Which of 14 crystals of space group P3m1 that contain phosphorus comes to a volume per atom of 24.772 Å³, within 0.500 Å³, was determined through successive MACE-MPA-0 calculations in MACE, one candidate per run.

For all candidates, the mean atomic mass is known beforehand, as shown below.

| candidate | mean atomic mass (u) |
|---|---|
| Ga6Sb2P3N | 64.1 |
| Ga6As3P2N | 59.9 |
| AlGa2PN2 | 37.6 |
| AlB2SbP2 | 38.7 |
| Ga2InAs2P | 72.5 |
| Al3PN2 | 23.3 |
| GaAlP2 | 39.7 |
| In6AsP5 | 76.6 |
| GaInP2 | 61.6 |
| Al6Sb2P3N | 42.7 |
| Al2SbP | 51.7 |
| B6Sb2P3N | 34.6 |
| GaB2PN2 | 25.1 |
| Al4B4As3P5 | 33.2 |

The choice was guided by earlier results for crystals of space group P3m1 that contain phosphorus, in which a higher mean atomic mass usually accompanied a larger volume per atom. The search begins with Al3PN2, which gives 13.546 Å³. The result lies below the target, and the search moves to a higher mean atomic mass. For Ga6As3P2N (59.9 u) the calculation yields 20.722 Å³. Too low a value calls for a higher mean atomic mass, so Ga2InAs2P, with 72.5 u, follows and gives 24.707 Å³. Its result meets the target of 24.772 Å³ within the tolerance, which identifies it as the crystal sought.